We want to find the biaxial strain in the (001) plane at which Al10Co2Cu2Ir (P4mm) has a density of 4.811 g/cm³, to within 0.010 g/cm³, using PBEsol calculations in Quantum ESPRESSO. Calculations are available only at the following settings: 0, +1, +2 and +3 %.

A first calculation at 0 % yields 5.030 g/cm³.

The value so far is too high. Since stretching a crystal usually lowers its density, the next setting to try is +2 %, which gives 4.887 g/cm³.

The last two runs, joined by a straight line, suggest about +3.1 %. We therefore try +3 %, the nearest available setting, which gives 4.815 g/cm³.

This is within the tolerance, so the search ends here after three runs.